Selecting from crystals that contain carbon by elastic constant C11

This search asks which of 11 crystals that contain carbon reaches an elastic constant C11 of 474.4 GPa, within 10.0 GPa. The elastic constant C11 is computed for a single candidate at each step, with PET-OMat-S in UPET. Earlier work has given us the formation energy for all candidates, shown in the following table.

```
candidate,formation energy (eV/atom)
Si4Ge5Pb2C (P3m1),0.39
TiAlCN (P4/mmm),-0.87
Mn4C (Pm-3m),-0.05
Ge2Sn3C9 (R3m),0.99
Si5Ge5C2 (P3m1),0.39
TaAlMoC (P6_3mc),-0.38
Nb6CN2 (P-31m),-0.74
TiCrC2 (P4/mmm),-0.33
ScAuC (P6_3mc),0.08
ZrTaC2 (P4/mmm),-0.80
Ta2NbCN2 (P-6m2),-0.92
```

Earlier results give us a hint for crystals that contain carbon. Those whose formation energy is higher mostly have an elastic constant C11 that is lower, so we pick candidates with that in mind.

1. The first candidate is Ta2NbCN2, with an elastic constant C11 of 558.1 GPa.
2. Since the result is above the target, we pick a crystal with a higher formation energy, namely Nb6CN2 (-0.74 eV/atom). It gives 341.8 GPa.
3. Drawing a straight line through the two latest results suggests a formation energy of about -0.85 eV/atom. The closest remaining candidate is TiAlCN (-0.87 eV/atom), which gives 476.4 GPa.

With this result within the tolerance, we have found our crystal after three runs in total.